**ScAlTeC (R3m): matching a target band gap by varying the thickness of a film with (11-20) faces**

We searched for the thickness of a film with (11-20) faces that gave ScAlTeC (R3m) a band gap of 0.56 eV, within 0.03 eV. The calculations used PBE in CP2K 2026.2. The crystal structures had been relaxed with PBEsol before these calculations. The available settings were 3.8, 7.6, 11.4 and 15.2 Å. No others could be used.

First we tried 3.8 Å. That gave 1.43 eV. The first run sat at the edge of the available settings, and its value came out too high. That left one side to search. 7.6 Å came next and gave 0.67 eV. That moved toward the target, but too little. We went further, to 11.4 Å. It gave 0.57 eV. That met the tolerance. The search was over after three runs.